The question is at which thickness of a film with (001) faces the work function of TaB (Cmcm) reaches 3.73 eV, within 0.01 eV. I answered it with calculations using PBEsol in GPAW. Runs were only possible at 4.7, 6.3, 7.9 and 9.4 Å, so the answer is limited to those points.

First try: 4.7 Å, which gives 3.97 eV. With the first run at the end of the range already too high, the search could only move one way. Running 6.3 Å gave 3.76 eV. Right direction, not far enough. Going further to 9.4 Å gives 3.69 eV. The runs at 6.3 Å and 9.4 Å fall on either side of the target. Going to 7.9 Å, between the two, gives 3.73 eV. So 7.9 Å does it, giving 3.73 eV, within range of 3.73 eV, after four runs.